On locating a prescribed minimum direct gap among crystals of space group R-3m

It is asked which of 12 crystals of space group R-3m has a minimum direct gap of 1.3 eV, within 0.1 eV. The minimum direct gap is calculated with SCAN in VASP for one candidate at a time. The crystal structures had been relaxed beforehand with PBE. Values of the mean atomic mass, known beforehand for every candidate, are collected in the following table.

| candidate | mean atomic mass (u) |
|---|---|
| Na4PdPtF12 | 34.5 |
| K4PdPtF12 | 38.1 |
| Sc4GaN5 | 32.0 |
| RhAgO2 | 60.7 |
| PbSnS2 | 97.5 |
| CuRhO2 | 49.6 |
| AgAsS2 | 61.7 |
| TiSiO4 | 23.3 |
| Li4PdPtF12 | 31.0 |
| Pb2SeS | 131.4 |
| RbLuSe2 | 104.6 |
| NaYF4 | 31.3 |

Among crystals of space group R-3m, earlier results indicate that the minimum direct gap is mostly smaller where the mean atomic mass is higher. The candidates are selected with this in mind.

1. The first candidate is K4PdPtF12, for which a minimum direct gap of 2.2 eV is obtained.
2. This result is too high, so a crystal with a higher mean atomic mass is taken next: CuRhO2, with a mean atomic mass of 49.6 u. It gives 1.6 eV.
3. A straight line through the last two results places the target at a mean atomic mass of about 55.4 u. Of the candidates left, RhAgO2 comes nearest, with 60.7 u, and it gives 1.2 eV.

The target of 1.3 eV is met within the tolerance, and the search among the crystals ends here.